Which biaxial strain in the (0001) plane gives Ga4C3 (R-3m) a mean nearest-neighbour distance of 2.018 Å, within 0.002 Å? We answer this with PBEsol calculations in the unnamed plane-wave code. The answer has to come from a fixed set of settings, because runs are possible only at -1.6, -0.8, 0, +0.8 and +1.6 %.

A first calculation at 0 % gives 2.005 Å. The value so far is too low. Since stretching a crystal usually moves its atoms apart, we move to +0.8 %, which gives 2.013 Å.

If we draw a straight line through the last two results, it hits the target near +1.30 %. At +1.6 %, the nearest setting, we obtain 2.018 Å. This result meets the target within the tolerance, and the search ends.